Runs with PBEsol in VASP 6.6.1 search for the pressure that brings the change in volume per atom of NbSnS2 (P6_3/mmc) to −5.465 %, within 0.300 %. At 1.5, 3, 4.5 and 6 GPa a run is possible, and at no other setting.

Run one: 1.5 GPa, giving −1.708 %. Already at an end of the range, the first run gave a value that is too high. That leaves settings on one side only. Next is 3 GPa, which gives −3.264 %.

From the last two runs, a linear estimate gives roughly 5.1 GPa. 4.5 GPa is the nearest setting on offer, and it yields −4.724 %. The change helped but did not suffice. At 6 GPa, further along, the value is −6.029 %. With 4.5 GPa and 6 GPa adjacent and the target of −5.465 % between their results, the search can go no further. Each misses the tolerance. The closer one is 6 GPa, giving −6.029 %. A line through both results meets the target at about 5.4 GPa.